### Picking one of the crystals of three elements by its volume per atom

Which of 12 crystals of three elements has a volume per atom of 17.2 Å³, within 0.7 Å³? We calculate the volume per atom with PBE in the unnamed plane-wave code, one candidate at a time. For every candidate, the mean atomic mass is known in advance and listed below.

| candidate | mean atomic mass (u) |
|---|---|
| Zn2GaO2 (P6/mmm) | 46 |
| SiGe2N2 (I4/mmm) | 40 |
| CaCd3N (Pm-3m) | 78 |
| Sc4AlAs (F-43m) | 47 |
| MnMoAs3 (cubic perovskite) | 75 |
| Ga2InN3 (P6/mmm) | 49 |
| Be3CdS4 (Pmn2_1) | 33 |
| Sr3BBi (Pm-3m) | 97 |
| Y3BO4 (Pm-3m) | 43 |
| CsTaSb2 (P6_3/mmc) | 139 |
| Mg3Te2O (P-3m1) | 57 |
| Li4SiN (P-6m2) | 12 |

We can use what earlier results tell us about crystals of three elements. In these, the ones with a higher mean atomic mass mostly also have a larger volume per atom, and this steers the search.

The first candidate is Li4SiN, and its volume per atom comes out at 14.0 Å³. That is too low, so next we take a crystal with a higher mean atomic mass: Be3CdS4, whose mean atomic mass is 33 u. It gives 16.9 Å³. After two runs, we have our answer: Be3CdS4, with 16.9 Å³.